Using PBE0@PBE in GPAW 26.7.0, I vary the number of layers until the minimum direct gap of SnSeS (P3m1) is 2.81 eV to within 0.02 eV. I used structures relaxed beforehand with PBE+D3(BJ). The settings open to me are 1, 2, 3 and 4 layers, and nothing else.

At 2 layers the result is 2.54 eV. The value is below the target. To find out which way to move, I ran 4 layers, which gives 2.36 eV. The last step went the wrong way, so I went to 1 layer, on the other side. It gives 2.82 eV. That matches 2.81 eV within tolerance. Done.